Matching a desired formation energy across crystals that contain molybdenum

Which of 14 crystals that contain molybdenum has a formation energy of -0.488 eV/atom, within 0.100 eV/atom? The formation energy is determined for one candidate at a time with SIESTA 5.4.2 using vdW-DF-C09. The mean nearest-neighbour distance of each candidate is known from earlier calculations and is listed in the following table.

| candidate | structure | mean nearest-neighbour distance (Å) |
|---|---|---|
| HfMoSi | Ima2 | 2.6055 |
| CdMoSiO6 | P312 | 1.8717 |
| Mo3Ge2Sn2C3 | P3m1 | 2.2379 |
| HfNbMoN3 | Imm2 | 2.1565 |
| NbMo3S8 | Pmm2 | 2.4169 |
| W3MoO12 | P4mm | 1.8272 |
| La2MoO6 | P-31m | 2.0484 |
| ReMoSe2S2 | P3m1 | 2.4524 |
| Re3MoO12 | P4/mmm | 1.8699 |
| ReMo3S8 | Pmm2 | 2.4007 |
| WMo | CsCl type | 2.7290 |
| WMoTe2Se2 | P-6m2 | 2.6424 |
| CoMo3 | P4/mmm | 2.6499 |
| Nb3AlCuMo3 | Pmm2 | 2.5626 |

Among crystals that contain molybdenum, earlier results indicate that a larger mean nearest-neighbour distance mostly goes together with a higher formation energy, which served as a guide in selecting the next candidate.

The first candidate is WMo, whose formation energy comes out as -0.015 eV/atom.

As the result exceeds the target, the search turns to a crystal with a smaller mean nearest-neighbour distance, namely HfMoSi (2.6055 Å), and obtains -0.557 eV/atom.

The crystal thus satisfies the requirement, and the search concluded after two runs.